### Finding the strain along [100] under uniaxial stress at which Ta3WC4 (C2/c) reaches a target density

Target: a density of 14.665 g/cm³ ± 0.009 g/cm³ for Ta3WC4 (C2/c). Runs with PET-MAD-S 1.6 in UPET vary the strain along [100] under uniaxial stress until the target is met. Runs are possible only at -0.8, 0, +0.8 and +1.6 %.

The first run, at 0 %, gives 14.766 g/cm³. The value so far is too high. Since stretching a crystal usually lowers its density, the next run uses +1.6 %. It gives 14.648 g/cm³. The runs at 0 % and +1.6 % enclose the target. Between them lies +0.8 %, which gives 14.694 g/cm³. No setting reaches 14.665 g/cm³ within the tolerance. +0.8 % and +1.6 % are neighbours, and their results bracket the target, but neither lies within the tolerance. The closest is +1.6 %, with 14.648 g/cm³. A straight line between the two results reaches 14.665 g/cm³ at about +1.30 %.